# On the biaxial strain in the (0001) plane needed for a given volume per atom in Ti (hcp)

Which biaxial strain in the (0001) plane gives Ti (hcp) a volume per atom of 16.881 Å³, within 0.030 Å³, is determined here by calculations with PBEsol in VASP. Runs could be performed at 0, +0.8, +1.6 and +2.4 % and at no other settings.

To begin with, a run at 0 % gives 16.629 Å³.

Here the value was too low, and stretching a crystal usually gives it more volume. The next setting chosen on that basis was +0.8 %, giving 16.789 Å³.

Drawing a straight line through the last two results puts the target near +1.26 %, so the next run is at +1.6 %, the closest setting available. It gives 16.952 Å³.

No setting met the target. The neighbouring settings +0.8 % and +1.6 % bracket the target of 16.881 Å³, but neither result falls within the tolerance. The closer of the two is +1.6 %, with 16.952 Å³, and a straight line between the two results reaches the target at about +1.25 %.